Which of 10 cadmium-doped crystals reaches a change in volume per atom of 1.54 % within 0.09 %? We answer this by calculating each candidate in turn with r2SCAN in the unnamed plane-wave code. Previous calculations supply the distance to the site's neighbours for each candidate, listed here.

| candidate | crystal structure | defect | mean distance to neighbours (Å) |
|---|---|---|---|
| TiZnO3 | R3c | Cd-doped, cell of 40 atoms | 2.2856 |
| Al3Ga2Sb5 | C2 | Cd-doped, cell of 30 atoms | 2.7770 |
| Ga4In2Sb3P3 | Pmm2 | Cd-doped, cell of 24 atoms | 2.7056 |
| PtSi | Pnma | Cd-doped, cell of 32 atoms | 2.7560 |
| Mg3Zn2O5 | I4/mmm | Cd-doped, cell of 50 atoms | 2.2462 |
| ZnTe | zinc blende | Cd-doped, cell of 32 atoms | 2.8010 |
| SrPdAs | P6_3/mmc | Cd-doped, cell of 24 atoms | 2.5720 |
| ScGaInSb3 | I4mm | Cd-doped, cell of 30 atoms | 3.0096 |
| Al5Ni3 | C2/m | Cd-doped, cell of 32 atoms | 2.7157 |
| Y2ZnNiO6 | R-3 | Cd-doped, cell of 40 atoms | 2.2102 |

Earlier results for cadmium-doped crystals show that those with a larger distance to the site's neighbours mostly have a smaller change in volume per atom. This guides the choice of candidates. Our first calculation, on Cd-doped PtSi, returns 1.38 %. The value falls short, so we move to Cd-doped Al5Ni3, with a smaller distance to the site's neighbours of 2.7157 Å. It returns 1.46 %. That matches the target of 1.54 %, and the search stops after two runs.